**Screening crystals that contain tellurium by net spin moment per atom**

We have 13 crystals that contain tellurium. We want one with a net spin moment per atom of 1.23 μB, give or take 0.07 μB. Each candidate is calculated in turn with PBEsol in CP2K 2026.2. Previous calculations already give one property for each candidate. That property is the mean nearest-neighbour distance. The table shows it.

| candidate | mean nearest-neighbour distance (Å) |
|---|---|
| Cr3Ag2TeSe5S (P31m) | 2.44 |
| VCr2Te4 (C2/m) | 2.72 |
| Cr3Ag2TeSeS5 (P3) | 2.36 |
| MnCdTe2 (P3m1) | 2.75 |
| Cr3Ag3Te3Se2S (Cm) | 2.56 |
| MnAg2GeTe4 (I-42m) | 2.84 |
| CrCdTe2 (R3m) | 2.73 |
| ZrCrAgTe4 (P2/m) | 2.83 |
| Cr3Ag2TeSe6 (P-62m) | 2.50 |
| MnCrTe2 (Pmma) | 2.80 |
| Cr3Ag2TeS6 (P-62m) | 2.36 |
| Cr3Ag2TeSe4S2 (P3) | 2.42 |
| MnTe (zinc blende) | 2.73 |

Earlier results on crystals that contain tellurium help here. Where the mean nearest-neighbour distance is larger, the net spin moment per atom is mostly larger. The next candidate is chosen on this basis.

The search begins with Cr3Ag2TeSe4S2, which gives 0.15 μB.

We are below the target. We pick a crystal with a larger mean nearest-neighbour distance. That is VCr2Te4, with 2.72 Å, and it gives 1.28 μB.

This is the crystal we were looking for. Its result matches the target, 1.23 μB.